The question for this part of the work was which of 8 crystals that contain carbon reaches an elastic constant C12 of 94 GPa, within 6 GPa. We answered it with optB88-vdW calculations in VASP 6.6.1, one candidate after another.

Previous calculations provide the mean nearest-neighbour distance for all candidates, which are summarised in the table that follows.

```
candidate          mean nearest-neighbour distance (Å)
SiC (wurtzite)                                    1.89
HfC (zinc blende)                                 2.18
GeCO4 (I-4)                                       1.47
Se2C (rutile)                                     1.71
CS2 (rutile)                                      1.55
TaC (zinc blende)                                 2.09
CO2 (rutile)                                      1.17
HfC (rock salt)                                   2.32
```

Within crystals that contain carbon, earlier results show the mean nearest-neighbour distance and the elastic constant C12 rising together for the most part, with a larger mean nearest-neighbour distance mostly meaning a higher elastic constant C12, and this informed the order of the search.

1. We began with HfC (zinc blende) and obtained an elastic constant C12 of 154 GPa.
2. That was higher than wanted, so the search continued with SiC, which has a smaller mean nearest-neighbour distance at 1.89 Å. Its result was 98 GPa.

With this result the sought crystal had been found, and no further candidates were examined.